# The effective electron mass of crystals that contain sulfur: a targeted search

Among 13 crystals that contain sulfur, a crystal is sought whose effective electron mass equals 0.540 mₑ to within 0.020 mₑ. Candidates are calculated one after the other with PBEsol+D3 in GPAW. Prior to these calculations, all structures were relaxed with PBE+D3(BJ).

Earlier calculations provide the band gap for each candidate, as given in the following table.

| candidate | structure | band gap (eV) |
|---|---|---|
| Ga3SeS2 | C2/m | 1.12 |
| Bi4Sb4TeSe6S5 | Pm | 0.31 |
| GaS | P6_3/mmc | 1.43 |
| Al4Te2SeS | P3m1 | 0.80 |
| GaIn3S4 | P3m1 | 0.67 |
| GeS2 | P4_2/nmc | 0.98 |
| Sn2SeS3 | P3m1 | 0.56 |
| Sb2SeSI2 | Pmn2_1 | 1.33 |
| In2SeS | P-3m1 | 0.42 |
| In2SeS | P-6m2 | 0.34 |
| Al8Se5S3 | P3m1 | 1.11 |
| Al2SeS | P-6m2 | 1.17 |
| Ga4Te2SeS | P3m1 | 0.41 |

Earlier results for crystals that contain sulfur show that those with a larger band gap mostly have a larger effective electron mass. This guides the choice of candidates.

The search begins with GeS2, which gives 0.204 mₑ. This is too low, so a crystal with a larger band gap is taken next: Sb2SeSI2, whose band gap is 1.33 eV. It gives 0.310 mₑ. With the value too low, GaS is chosen next for its larger band gap of 1.43 eV. Its result is 0.541 mₑ. This identifies the crystal sought, after three runs.